The aim is to find the biaxial strain in the (001) plane at which Si3N4 (I-43d) has a volume per atom of 9.62 Å³, within 0.01 Å³. Each run is a MACE-MPA-0+D3(BJ) calculation in MACE. The choice of setting is restricted to 0, +0.5, +1 and +1.5 %.

Starting at +1 % gives 9.67 Å³.

The result so far is too high, and stretching a crystal usually gives it more volume. This points to 0 %. Result: 9.58 Å³.

The last two results, joined by a straight line, reach the target at about +0.44 %. At +0.5 %, the nearest available setting, the result is 9.62 Å³.

This is within the tolerance, and the search ends after three runs.